We determine, through calculations with GFN1-xTB in tblite 0.8.0, the biaxial strain in the (0001) plane at which the volume per atom of TaSi5C6 (P3m1) equals 12.08 Å³ within 0.03 Å³. Because the runs could be performed only at 0, +1, +2 and +3 %, the search for the wanted value is restricted to these settings.

At 0 %, the initial run gives 11.71 Å³. The value so far was too low. Because stretching a crystal usually gives it more volume, the next run used +1 %, which gave 11.89 Å³. The straight line through the two latest points crosses the target at about +2.1 %, and the nearest available setting, +2 %, yields 12.08 Å³. This meets the target of 12.08 Å³ within the tolerance, and the search stops.